The candidates are 15 crystals of space group P6_3/mmc, and the target is a density of 4.640 g/cm³, within 0.200 g/cm³. Calculations with rVV10 in the unnamed code treat them one at a time.

The search can draw on the mean atomic mass, which is known for every candidate:

```
candidate  mean atomic mass (u)
ReTe2                     147.1
NbTe2                     116.0
WO2                        71.9
ZrTe2                     115.5
Mn3Sn                      70.9
SnS2                       60.9
VSe2                       69.6
HfSe2                     112.1
TaSe2                     113.0
SiO2                       20.0
GaSe                       74.3
TiS2                       37.3
WTe2                      146.3
MoTe2                     117.0
InS                        73.4
```

The choice is guided by earlier results for crystals of space group P6_3/mmc: in these, a higher mean atomic mass mostly comes with a higher density.

The search opens with ReTe2, at 8.948 g/cm³. A value that is too high calls for a lower mean atomic mass, so InS, whose mean atomic mass is 73.4 u, is calculated next, giving 4.504 g/cm³. This crystal meets the target of 4.640 g/cm³, so the search ends after two runs.